Among 10 crystals that contain silicon, one with a bulk modulus of 230.4 GPa, within 8.0 GPa, is sought. Calculations with PET-MAD-S 1.6 in UPET are run one candidate at a time.

For each candidate, earlier calculations provide the mean nearest-neighbour distance. These values are given in the table.

```json
[
  {"candidate": "Hf3Ti3Si4", "structure": "Amm2", "mean nearest-neighbour distance (Å)": 2.563},
  {"candidate": "HfSi4PbN8", "structure": "R3m", "mean nearest-neighbour distance (Å)": 1.869},
  {"candidate": "SiSnPb", "structure": "Pm", "mean nearest-neighbour distance (Å)": 2.619},
  {"candidate": "HfSiGe2O8", "structure": "Immm", "mean nearest-neighbour distance (Å)": 1.846},
  {"candidate": "K6Au2Si3Ge5", "structure": "Pm", "mean nearest-neighbour distance (Å)": 2.791},
  {"candidate": "WMoSiC", "structure": "Pmm2", "mean nearest-neighbour distance (Å)": 2.288},
  {"candidate": "Ti2NbVSi8", "structure": "C222", "mean nearest-neighbour distance (Å)": 2.504},
  {"candidate": "Ta3SiGe4", "structure": "P-43m", "mean nearest-neighbour distance (Å)": 2.460},
  {"candidate": "SiPb3", "structure": "P3m1", "mean nearest-neighbour distance (Å)": 2.767},
  {"candidate": "SrHfRu4Si4", "structure": "C2/m", "mean nearest-neighbour distance (Å)": 2.476}
]
```

Earlier results for crystals that contain silicon show a trend. Those with a larger mean nearest-neighbour distance mostly have a lower bulk modulus. We use this to guide the choice.

For SiSnPb, the first candidate, the calculated bulk modulus is 46.2 GPa.

This is too low, so the next candidate has a smaller mean nearest-neighbour distance: HfSi4PbN8, with 1.869 Å. It gives 171.3 GPa.

This is under the target. Next is HfSiGe2O8, with a smaller mean nearest-neighbour distance of 1.846 Å. The result is 233.7 GPa.

The result is close enough to the target of 230.4 GPa. This crystal is the answer, found after three runs.